SiO2 (Pna2_1): band gap against thickness of a film with (010) faces

Target: a band gap of 4.54 eV for SiO2 (Pna2_1), within 0.01 eV. The thickness of a film with (010) faces is varied in r2SCAN runs with the unnamed code. We can run at 7.1, 10.7, 14.2 and 17.8 Å only.

First run at 7.1 Å: 4.32 eV.

The opening run took the outermost setting and fell short of the target. This leaves a single direction open. Moving to 14.2 Å gives 4.51 eV.

Still short of the target, the search goes further to 17.8 Å: 4.54 eV.

With this result inside the tolerance, the search is complete.